The question: which of 12 crystals of space group C2/m has a mean nearest-neighbour distance of 1.8175 Å, within 0.0500 Å? We calculate the mean nearest-neighbour distance with r2SCAN in VASP 6.6.1, one candidate at a time. For each candidate we already know the mean atomic mass, shown in the table below.

```
candidate   mean atomic mass (u)
Si3Pb2                      99.7
YScBN3                      31.1
Cd2Pb3Te5                  148.4
RhRu5                      101.4
WCS                         76.0
Pb8Se5S3                   134.3
TiO2                        26.6
ZnH8Br2N4                   19.3
Ag3Mo5                     100.4
RuSe4                       83.4
Hf3TiNb2N6                  71.1
Zr7HfC8                     57.1
```

Earlier results for crystals of space group C2/m show that those with a higher mean atomic mass mostly have a larger mean nearest-neighbour distance. We use this to guide the choice.

Our first calculation, for Zr7HfC8, gives 2.3451 Å.

Too high, so we move to a lower mean atomic mass and try ZnH8Br2N4 (19.3 u), which gives 1.3000 Å.

A straight line through the last two results puts the target at a mean atomic mass of about 38.0 u. Of those left, YScBN3 comes nearest (31.1 u), and it gives 1.7999 Å.

That is within the tolerance, so the search is over.